Question: at which pressure does the lattice parameter a of LaTiSO2 (P4/mmm) reach 3.982 Å, within 0.003 Å? We answer this with PET-OMat-S calculations in UPET 0.3.1. Runs can be done at 0, 2, 4, 6 and 8 GPa and nowhere else. Any answer has to come from one of these settings.

We start at 8 GPa. The result is 3.954 Å.

The last result is too low. The relevant physics is that pressure usually shortens the lattice parameters. 6 GPa lies on the side this suggests. Its result is 3.968 Å.

A straight line through the last two points hits the target near 4.0 GPa. Running at 4 GPa, the closest setting, gives 3.982 Å.

This value is close enough to the target of 3.982 Å. The search took three runs.